Using VASP with PBE+D3(BJ), I searched for the biaxial strain in the (0001) plane at which the Fermi velocity of TaSe2 (CdI2 type) comes to 5.95 ×10⁵ m/s, within 0.03 ×10⁵ m/s. For this check, the available settings are -2.25, -1.5, -0.75 and 0 %, so the answer has to come from one of those.

The first calculation, at -2.25 %, gives 6.38 ×10⁵ m/s.

The value from the first run is too high, and that run used the end setting of the range. So the only settings worth trying are on the opposite side. With -0.75 % the result is 5.96 ×10⁵ m/s. This one is inside the tolerance, and the search ends with two runs.